We look for the share of As replaced by Sb that gives AlAs (zinc blende) a mean nearest-neighbour distance of 2.551 Å, to within 0.007 Å. Each run is an rSCAN calculation in VASP. Only a limited set of settings is available. It consists of 0, 25, 50, 75 and 100 %.

Run one is at 75 %. It yields 2.571 Å. Above target. To learn which way to move, a second run is made at 25 %. It gives 2.499 Å. A straight line through the last two runs reaches the target near 61 %. The closest available setting is 50 %. It gives 2.536 Å. Between 50 % and 75 % lies the target, 2.551 Å. These two settings are neighbours. Yet neither result is within the tolerance. The nearer one is 50 %, giving 2.536 Å. Drawing a straight line between them, the target is reached at about 61 %.